We want to know at which thickness of a film with (11-20) faces the minimum direct gap of GaP (wurtzite) reaches 2.572 eV, within 0.020 eV. We answer this with HSE06@PBE calculations in GPAW. The crystal structures used here had been relaxed beforehand with PBEsol. Runs are available at 3.8, 7.7, 11.5 and 15.3 Å and at no other settings.

At 11.5 Å, the starting point, the calculation yields 2.429 eV. This is too low. With a single run we cannot tell which direction to move, so a second run is made at 7.7 Å. It gives 2.586 eV. That is within the tolerance, and the search stops here, after two runs in total.